The target is a Fermi velocity of 2.256 ×10⁵ m/s for TiCo2Ni (P4/mmm), within 0.004 ×10⁵ m/s. To find the biaxial strain in the (100) plane that gives it, runs with LDA in GPAW were made. All calculations use structures relaxed beforehand with PBEsol. Calculations can only be run at -1.6, -0.8, 0, +0.8 and +1.6 %.

At 0 %, the first run gives 2.194 ×10⁵ m/s. Since the value is too low and the direction is not yet known, a second run follows at +1.6 %, giving 2.255 ×10⁵ m/s. This lies within the tolerance, and the search ends here.